Question: which of 14 crystals of space group P3m1 reaches a mean nearest-neighbour distance of 1.9875 Å, within 0.0400 Å? I answer it one calculation at a time, with PET-OMat-S in UPET.

The table gives the known mean atomic mass of every candidate.

```
candidate	mean atomic mass (u)
TiAlMo	56.9
InAgSO	67.7
Zn2Hg2SeS3	88.4
AlBN2	16.5
NiPt	126.9
Al2B2PN3	18.6
InBSbN	65.3
AlGa3SbAs3	72.8
Hf5NbCN5	89.0
ScGaN2	35.7
MgPb3Te2Se2	132.4
AgRhRu2	103.2
CoPd3Te2SeS	93.1
AlCuIr2	118.7
```

My choice follows earlier results for crystals of space group P3m1, in which the mean nearest-neighbour distance is mostly larger where the mean atomic mass is higher.

AgRhRu2 comes first. It gives 2.6537 Å.

That is above the target. Next is ScGaN2, with a lower mean atomic mass of 35.7 u. Result: 2.0057 Å.

This is the crystal I was looking for.